This memo records a search among 13 crystals that contain gallium for an elastic constant C12 of 41.19 GPa within 5.00 GPa, calculating one candidate at a time with SevenNet-l3i5+D3(BJ) in SevenNet.

Known formation energies of the candidates, from earlier calculations, are as follows.

| candidate | formation energy (eV/atom) |
|---|---|
| Ga4Se3S (P3m1) | -0.60 |
| Ga3InTe4 (P3m1) | -0.29 |
| Al4GaAsP4 (I-4) | -0.53 |
| Ga4TeSe3 (P3m1) | -0.48 |
| Ga3InS4 (P3m1) | -0.67 |
| Sc4GaN5 (R-3m) | -1.73 |
| GaInS2 (P-6m2) | -0.64 |
| GaInS3 (R3c) | -0.63 |
| Ga3InSe4 (P3m1) | -0.52 |
| Al2GaInO6 (R3) | -2.40 |
| ScAlGa2S6 (R3) | -1.11 |
| AlGaSbAs (R3m) | -0.23 |
| ScGa2InO6 (P-3m1) | -2.28 |

Guide for crystals that contain gallium: a higher formation energy mostly means a lower elastic constant C12, according to earlier results.

The search starts with Ga3InTe4, which gives 28.52 GPa. To raise the value, a crystal with a lower formation energy is taken: Ga4TeSe3, at -0.48 eV/atom. Its result is 28.03 GPa. The result for Ga4TeSe3 moved away from the target, contrary to the rule of thumb. The formation energy is therefore not the only factor. The search continues. Since the value falls short of the target, GaInS2 is chosen next for its lower formation energy of -0.64 eV/atom. Result: 33.05 GPa. Joining the last two results by a straight line gives a formation energy of roughly -0.90 eV/atom for the target. The closest candidate left is ScAlGa2S6, with -1.11 eV/atom. It gives 78.17 GPa. By a linear estimate from the last two results, the target lies at a formation energy near -0.72 eV/atom. Ga3InS4, at -0.67 eV/atom, is the closest remaining candidate and gives 39.71 GPa. This crystal meets the target of 41.19 GPa within tolerance. The search ends after five runs.